Search for the pressure that brings the density of AsS (C2/c) to 4.17 g/cm³, within 0.03 g/cm³, using rev-vdW-DF2 calculations in Quantum ESPRESSO. The available settings are 0, 1.5, 3 and 4.5 GPa. No runs are possible between or beyond them.

At 0 GPa the result is 3.58 g/cm³. 1.5 GPa next, because the value is too low and pressure raises the density. Result: 3.89 g/cm³. Drawing a straight line through the last two points puts the target near 2.9 GPa. The closest setting on offer is 3 GPa. Result: 4.10 g/cm³. The change was in the right direction but too small. Continued to 4.5 GPa, which gives 4.27 g/cm³. The target of 4.17 g/cm³ lies between the results of the neighbouring settings 3 GPa and 4.5 GPa. Both fall outside tolerance, so the search stops here. 3 GPa is the nearer, at 4.10 g/cm³. A straight line between them meets the target at roughly 3.6 GPa.